**Screening crystals that contain nitrogen for a target Young's modulus**

Calculations with r2SCAN in the unnamed code were run on one candidate at a time to find which of 15 crystals that contain nitrogen had a Young's modulus of 89 GPa, within 20 GPa. The following values of volume per atom, one per candidate, came from earlier calculations.

| candidate | volume per atom (Å³) |
|---|---|
| YAl2N3 (P-3m1) | 10.34 |
| ZrHf2CN2 (P3m1) | 12.10 |
| HfTi2TaN4 (I-4m2) | 10.35 |
| Sc5InN6 (P-3m1) | 11.59 |
| Zr3HfN4 (P4/mmm) | 11.94 |
| Ti2N2O (Cmc2_1) | 16.36 |
| Li5HfAs2N (P4/mmm) | 14.92 |
| HfNb3N4 (P-6m2) | 10.87 |
| YIn3N4 (Pm-3m) | 13.20 |
| ScInN2 (Cm) | 14.91 |
| Hf3Ta5N8 (Amm2) | 10.93 |
| InAlN2 (P4/mmm) | 10.72 |
| GaInAsN (I2_12_12_1) | 18.71 |
| AlIn3As3N (P3m1) | 23.58 |
| TiVCN (P3m1) | 9.24 |

Earlier results for crystals that contain nitrogen showed that those with a larger volume per atom mostly had a lower Young's modulus. This guided the choice of candidates.

1. Starting with Hf3Ta5N8, the result was 489 GPa.
2. The value was too high. The search moved to a larger volume per atom with GaInAsN (18.71 Å³), which gave 119 GPa.
3. The result was above the target, so the next candidate had a larger volume per atom. This was AlIn3As3N (23.58 Å³), which gave 81 GPa.

This crystal met the tolerance, and the search ended with it. In total, three runs were made.